Screening crystals of three elements by minimum direct gap

Among 14 crystals of three elements, the one with a minimum direct gap of 3.9 eV, within 0.1 eV, is sought. The minimum direct gap is calculated for one candidate at a time, with WC in GPAW. The crystal structures were relaxed beforehand with PBEsol. This is a different method. For each candidate, the mean atomic mass is known in advance. The values are as follows.

```
candidate         structure  mean atomic mass (u)
SnPbTe2                R-3m                145.28
Ge2Bi2Te5                Cm                133.47
LuAlO3               I4/mcm                 49.99
AlI3O9                 P6_3                 42.44
PbTiO3     cubic perovskite                 60.61
Sr4As2O              I4/mmm                 73.76
YNbO4                  P2/c                 40.97
LiNbO3                  R-3                 29.57
CsPbBr3                Amm2                115.96
WSnO5                    Pm                 54.65
Cd2HgS3                P3m1                 86.93
SiGeO4               Pmn2_1                 27.45
Cd3Te2Se              I-4m2                111.90
Li3NbO4               I-42m                 22.22
```

Among crystals of three elements, a higher mean atomic mass has mostly been found together with a smaller minimum direct gap. The choice of candidates is guided by this.

1. A first calculation is made for SnPbTe2. It gives 0.3 eV.
2. This is too low. So a crystal with a lower mean atomic mass is taken next: WSnO5, with 54.65 u. It gives 0.9 eV.
3. The result is too low. A lower mean atomic mass is therefore sought. Li3NbO4 is chosen (22.22 u), and it gives 5.3 eV.
4. A straight line through the last two results puts the target at a mean atomic mass of about 32.54 u. Of the crystals left, LiNbO3 comes nearest, with 29.57 u. It gives 3.9 eV.

A value of 3.9 eV is found for LiNbO3. This meets 3.9 eV. All together, four runs were needed.